The task for TaNbN (Cm) is to find the share of Nb replaced by V that brings its density of states near the Fermi level to 0.408 states/eV per atom, within 0.006 states/eV per atom, using rev-vdW-DF2 calculations in CP2K. Runs can be done at 0, 33.3, 66.7 and 100 % only.

At 33.3 %, the first calculation returns 0.465 states/eV per atom. Above target so far. To find out which way to go, the next run is at 0 % and gives 0.407 states/eV per atom. That meets the target: 0 % gives 0.407 states/eV per atom, after two runs in total. Exactly 0.408 states/eV per atom would correspond to about 0.6 %, interpolated between runs.